We seek the strain along [111] under uniaxial stress for which the volume per atom of IrSb3 (Im-3) equals 25.043 Å³ within 0.020 Å³. The calculations are done with PBEsol using VASP. Only the settings -1.6, -0.8, 0, +0.8 and +1.6 % were available for the runs.

Run one is at 0 %, with a result of 24.960 Å³. The result so far is too low. It is known that stretching a crystal usually gives it more volume. The next run therefore uses +0.8 %. It gives 25.047 Å³. The tolerance is met, and the search stops after two runs.